# Locating the strain along [11-20] under uniaxial stress at which SiGe (P3m1) attains a required volume per atom

The aim here is to find the strain along [11-20] under uniaxial stress for which SiGe (P3m1) has a volume per atom of 22.437 Å³, to within 0.020 Å³. Calculations were carried out with VASP 6.6.1 at the PBE level. Runs are available at 0, +1.2, +2.4 and +3.6 % and at no other settings.

The initial setting of 0 % results in 22.094 Å³. Given that stretching a crystal usually gives it more volume, and that the value found so far is too low, the search continues at +1.2 %. The result there is 22.260 Å³.

From the last two runs, a linear estimate puts the target at approximately +2.5 %. At +2.4 %, the closest available setting, the value is 22.424 Å³. This lies within the tolerance, and the search ends here.